Which of 8 films that contain selenium has an electron affinity of 3.45 eV, within 0.03 eV? Candidates are calculated one after another with PBEsol+D3 in GPAW. Relaxed structures served as input, obtained beforehand with r2SCAN. Each candidate's band gap, taken from earlier calculations, is shown in the following table.

| candidate | crystal structure | film | band gap (eV) |
|---|---|---|---|
| ZnHgTeSe(11-20) | R3m | 6.4 Å | 1.208 |
| BeCd4Te3Se2(010) | Cm | 6.5 Å | 1.689 |
| MgSe(11-20) | wurtzite | 8.4 Å | 2.854 |
| Cd5SeS4(100) | Imm2 | 8.3 Å | 1.604 |
| Mg5Te3Se2(100) | C2/m | 9.2 Å | 1.563 |
| NaInSe2(11-20) | R-3m | 9.9 Å | 0.976 |
| GaAgSe2(110) | I-42d | 8.4 Å | 1.401 |
| MgCd2Te2Se(11-20) | P3m1 | 8.9 Å | 1.723 |

Among films that contain selenium, a larger band gap has mostly gone with a smaller electron affinity in earlier results, and the search uses this to choose.

For NaInSe2(11-20), the first candidate, the calculation gives 3.97 eV. With the result too high, MgCd2Te2Se(11-20) is chosen for its larger band gap of 1.723 eV. It returns 3.84 eV. Too high a value calls for a larger band gap. The candidate MgSe(11-20), with 2.854 eV, is calculated next and gives 3.44 eV. Here the crystal that was looked for is found, and no further candidates are needed.